This record addresses the following question: at which share of Cd replaced by Hg does the lattice parameter a of CdCN2 (R-3m) reach 6.361 Å, within 0.010 Å? The answer is determined by calculations with r2SCAN in VASP 6.6.1. The search is restricted to the computed settings, namely 0, 33.3, 66.7 and 100 %.

The search begins at 66.7 %, where the result is 6.291 Å. As the result falls short of the target and its dependence is not yet known, a further run is made at 0 %. It gives 6.159 Å. The last step moved away from the target, so the next run is made on the other side, at 100 %. It gives 6.357 Å. The result is close enough to 6.361 Å, so no further runs are needed. The search took three runs.